I look for the biaxial strain in the (0001) plane that gives GaIn3S6 (R3) a volume per atom of 21.68 Å³, within 0.07 Å³. Method: MACE-MPA-0, run in MACE 0.3.16. I have no settings other than -3, -1.5, 0, +1.5 and +3 % to work with.

Starting point +1.5 %. Result: 22.02 Å³. So far the result is too high. I know that stretching a crystal usually gives it more volume. That points to 0 %, and there I got 21.65 Å³. That is within the tolerance, so I stop here. By interpolation, I estimate 21.68 Å³ at about +0.12 %.